### Crystal selection by density among crystals of space group Amm2

Objective: identify which of 12 crystals of space group Amm2 has a density of 11.205 g/cm³, within 0.300 g/cm³. The density is calculated for one candidate at a time with PET-MAD-S 1.6 in UPET 0.3.1. Each candidate is listed with its mean atomic mass, which does not need to be calculated.

```
candidate,mean atomic mass (u)
Ga2W2BC,88.3
SnPbO3,74.8
La4CrWO12,54.6
Ag5PS4Cl2,64.1
BaCaTi2O6,36.9
ZrTi2NbSi8,42.0
V2W5N7,79.9
AlCd2AgSe4,84.4
Al3GaSb4,79.7
AlGa3Sb2As2,78.7
Al2Ga2SbP3,51.0
Hf3Nb5C5N3,68.9
```

Earlier results for crystals of space group Amm2 show that those with a higher mean atomic mass mostly have a higher density. This guides the choice of candidates.

The search begins with SnPbO3, which gives 8.966 g/cm³. The value is too low. Ga2W2BC, with its higher mean atomic mass of 88.3 u, is calculated next and yields 11.380 g/cm³. This is the crystal that was looked for. No further candidates are examined.